How the mean nearest-neighbour distance of Al3InO6 (R3) depends on biaxial strain in the (10-10) plane

For Al3InO6 (R3), I searched for the biaxial strain in the (10-10) plane that gives a mean nearest-neighbour distance of 1.9044 Å, within 0.0010 Å. The runs used PBE in VASP. The runs are limited to -1.5, -0.75, 0, +0.75 and +1.5 %.

The first run, at 0 %, gives 1.9116 Å. Right now the value is too high. Since stretching a crystal usually moves its atoms apart, I moved to −1.5 %. The value there is 1.8964 Å. A straight line through the last two runs reaches the target at about −0.71 %. The nearest available setting is −0.75 %, which gives 1.9039 Å. This hits the target: −0.75 % gives 1.9039 Å.